The question is which biaxial strain in the (100) plane gives Li3Ni2SbO6 (C2/c) a volume per atom of 9.80 Å³, to within 0.02 Å³. I answered it with PET-OMat-S calculations in UPET. Runs are only available at -0.75, 0, +0.75 and +1.5 %.

Starting at 0 %: 9.87 Å³.

Since stretching a crystal usually gives it more volume and the value so far is too high, -0.75 % is the next setting to try. It gives 9.75 Å³.

There is no setting that hits 9.80 Å³. It falls between the results of the adjacent settings -0.75 % and 0 %, both outside the tolerance. Closest: -0.75 %, with 9.75 Å³. By linear interpolation the target corresponds to about -0.44 %.